## Setting the strain along the line at right angles to a shortest lattice vector under uniaxial stress to match a wanted minimum direct gap for WMoS4 (single layer)

We want to find the strain along the line at right angles to a shortest lattice vector under uniaxial stress at which WMoS4 (single layer) has a minimum direct gap of 1.766 eV, give or take 0.006 eV. The runs use PBEsol in GPAW. Only the following settings are available for runs: -2, -1, 0, +1 and +2 %.

We start at 0 % and get 1.806 eV.
That is too high, and one run does not tell us which way to go, so we try +1 % next. It gives 1.768 eV.
This meets the target within the tolerance. The search took two runs in total.